To find the biaxial strain in the (001) plane that brings the density of Ca2In (Pnma) to 3.45 g/cm³ (tolerance 0.01 g/cm³), we ran a series of PBEsol calculations in GPAW. Within this study, runs can be made at -1, 0, +1 and +2 % and at no other setting.

Our initial setting of 0 % gives 3.50 g/cm³. At this stage the result was too high. It is known that stretching a crystal usually lowers its density, so +1 % was chosen next, giving 3.45 g/cm³. No further settings were tried, as this value falls within the tolerance. The search thus required two runs.